For 9 crystals that contain titanium, the Debye temperature is computed candidate by candidate with PBEsol in GPAW until one reaches 413.48 K within 10.00 K. Known values of mean atomic mass for all candidates are as follows.

| candidate | mean atomic mass (u) |
|---|---|
| TiPt3 (Cu3Au type) | 158.28 |
| TiTaGe2 (P4mm) | 93.52 |
| TiAl2Pt (P3m1) | 74.23 |
| ZrTiN2 (R-3m) | 41.78 |
| TiPd3 (Cu3Au type) | 91.78 |
| Ti2AlGa (Cmmm) | 48.11 |
| ZrHfTiSiO8 (Imm2) | 39.47 |
| TiSiO4 (F-43m) | 23.32 |
| Ti2CuRu (P4/mmm) | 65.09 |

Candidates are ordered using a trend found earlier for crystals that contain titanium, in which a higher mean atomic mass mostly goes with a lower Debye temperature.

For Ti2AlGa, the first candidate, the calculated Debye temperature is 496.31 K. Since the result is too high, the next candidate has a higher mean atomic mass. TiAl2Pt, with 74.23 u, gives 346.83 K. Assuming a straight line through the last two results, the target lies at a mean atomic mass of about 62.58 u. Ti2CuRu (65.09 u) is closest and yields 408.34 K. This crystal is therefore identified as the one sought, and no further candidates are examined.